I wanted to find the strain along [010] under uniaxial stress at which Bi2Sb2Te3S3 (Cm) has a uniaxial stress of -0.775 GPa (tolerance 0.080 GPa), so I ran UPET with PET-MAD-S 1.6+D3(BJ) at several settings. Runs are possible only at -1.5, -0.75, +0.75 and +1.5 %.

I began with -0.75 %, which gave -0.385 GPa. The value so far was too high. Since more stretching needs more tensile stress, I knew which side to go to, and the next run at -1.5 % gave -0.798 GPa. This is close enough to -0.775 GPa, and the search ended with that run.